Setting the density of AlGaS3 (Cc) through the biaxial strain in the (001) plane

The goal is a density of 2.86 g/cm³ for AlGaS3 (Cc), within 0.01 g/cm³. We look for the biaxial strain in the (001) plane that gives it. The runs use r2SCAN in VASP. There are runs at -1.5, -0.75, 0, +0.75 and +1.5 %. Those are the only settings we can use.

The search begins at 0 %, which gives 2.93 g/cm³. The value came out too high. What we know is that stretching a crystal usually lowers its density. So +1.5 % is the sensible next step. It gives 2.86 g/cm³. That is close enough to the target. The search took two runs.